# Search over strain along [001] under uniaxial stress for a target band gap in Ca4ZnO5 (I4/mmm)

We search for the strain along [001] under uniaxial stress at which the band gap of Ca4ZnO5 (I4/mmm) reaches 2.527 eV within 0.020 eV, computing each run with PBE in VASP 6.6.1. We restrict the calculations to the settings -3, -1.5, 0, +1.5 and +3 %, since the setup admits no others.

The first run, at 0 %, gives 2.439 eV. This is too low, and one run does not show which way to go, so we make a second run at +1.5 %. It gives 2.339 eV. Drawing a straight line through the last two results, we expect the target at about -1.3 %. The run at -1.5 %, the nearest setting, yields 2.541 eV. This is close enough to the target of 2.527 eV, and the protocol ends after three runs.